Which of 12 crystals of space group P-6m2 that contain fluorine has a density of 6.70 g/cm³, within 0.10 g/cm³? Candidates are calculated one after another with PBEsol in Quantum ESPRESSO.

The following table gives the mean atomic mass of each candidate, known in advance.

```
candidate  mean atomic mass (u)
Mg2MoN2F                     32
RbSrCO3F                     36
ScZn2Se3F                    62
SrAgCO3F                     39
KLaF4                        42
ScZn2Te3F                    83
Mg2ScSe3F                    50
LaAgF4                       54
KSrSiO3F                     32
KSrGeO3F                     38
KSrCO3F                      29
LiLaF4                       37
```

For crystals of space group P-6m2 that contain fluorine, earlier calculations indicate that the density is mostly higher where the mean atomic mass is higher. Candidates are selected with this in mind.

A density of 2.93 g/cm³ is obtained for KSrSiO3F, the first candidate. Too low. A higher mean atomic mass is chosen next, that of ScZn2Te3F (83 u), which yields 6.64 g/cm³. The search among the crystals ends here, since this one fulfils the condition.